This section asks which pressure gives Mo4Te4Se3S (Cm) a lattice parameter c of 5.894 Å, within 0.008 Å. Each run is an r2SCAN+rVV10 calculation in VASP 6.6.1. Runs can be carried out at 0, 2, 4, 6 and 8 GPa but not in between or beyond these settings.

The first run, at 6 GPa, gives 5.776 Å. It is well established that pressure usually shortens the lattice parameters. With the current value too low, the sensible next choice is 4 GPa, and it yields 5.813 Å.

From a linear estimate based on the last two runs, the target lies at about −0.4 GPa. Running at 0 GPa, the nearest available setting, yields 5.896 Å. That is within the tolerance, so the search stops here.